### Tuning the volume per atom of AlCo (CsCl type) by strain along [111] under uniaxial stress

The aim is to determine at which strain along [111] under uniaxial stress the volume per atom of AlCo (CsCl type) reaches 11.77 Å³, within 0.02 Å³. This is addressed with calculations at the PBE level in SIESTA. Calculations are available only at 0, +1.5, +3 and +4.5 %.

A first calculation at 0 % yields 11.66 Å³. Stretching a crystal usually gives it more volume, as is known. As the value so far is too low, the search continues with +3 %, which produces 11.90 Å³. A straight line through the last two runs reaches the target at about +1.4 %. The nearest available setting lies at +1.5 %, where the result is 11.77 Å³. This satisfies the tolerance. The search therefore ends, having required three runs in total.